### Which of the point defects in crystals that contain beryllium has the wanted maximum gap near the Fermi level

Among 8 point defects in crystals that contain beryllium, we look for a maximum gap near the Fermi level of 7.7 eV, within 0.1 eV. Calculations with PBE in the unnamed plane-wave code handle one candidate at a time.

For each candidate, the change in volume per atom comes from earlier calculations. They are listed below.

```
candidate     crystal structure                      defect  change in volume (%)
Zn3Be2Te3Se2                R3m   P-doped, cell of 30 atoms                 -3.24
BeCdSn2P4                   I-4  Ga-doped, cell of 32 atoms                 -1.67
MgBe3O4                   I-42m  Ga-doped, cell of 64 atoms                  0.83
Ca2Be4As3P                   Cm  Se-doped, cell of 50 atoms                  0.00
BeCdTeSe                   P3m1  Sb-doped, cell of 36 atoms                 -0.28
Be2Al3GaO8                   Pm  Cd-doped, cell of 42 atoms                  3.17
BeF2                     P3_121   B-doped, cell of 27 atoms                  5.66
BaBe3O4                   P-62c   F-doped, cell of 64 atoms                  0.52
```

In earlier results for point defects in crystals that contain beryllium, those with a larger change in volume per atom mostly had a larger maximum gap near the Fermi level. This rule shapes which candidate comes next.

1. We start with Se-doped Ca2Be4As3P. The calculation gives 0.7 eV.
2. The result is too low. The next pick is B-doped BeF2, with a larger change in volume per atom of 5.66 %. It returns 7.8 eV.

This crystal matches 7.7 eV closely enough. The search is over.